The aim is to find, among 11 crystals of two elements, one with a band gap of 3.52 eV to within 0.10 eV. I compute the band gap for one candidate at a time using HSEsol in VASP 6.6.1. For the crystal structures, I relied on a prior relaxation performed with PBEsol.

For guidance, the table below gives the known mean atomic mass of each candidate.

```
candidate  structure  mean atomic mass (u)
NaF        rock salt                    21
SrTe       rock salt                   108
SiGe            P2_1                    50
TeSe              C2                   103
TiO2        I4_1/amd                    27
ZrS        rock salt                    62
AlN          WC type                    20
WTe2            Pa-3                   146
Si7Ge3           R3m                    41
Li3Sb       P6_3/mmc                    36
LaP        rock salt                    85
```

For crystals of two elements, earlier results indicate that the band gap is mostly smaller where the mean atomic mass is higher. This guides my choice. NaF is calculated first and gives 8.39 eV. Since the value is too high, the next candidate should have a higher mean atomic mass. I take TeSe (103 u), which yields 0.51 eV. From a linear estimate based on the last two results, I expect the target near a mean atomic mass of 72 u. The nearest remaining candidate is ZrS, at 62 u, which yields 0.00 eV. Against expectation, ZrS moves the result away from the target. The mean atomic mass clearly does not tell the whole story. Since the value is too low, the next candidate should have a lower mean atomic mass. I take TiO2 (27 u), which yields 3.58 eV. This crystal is the one sought, as its value is close enough to 3.52 eV to meet the tolerance.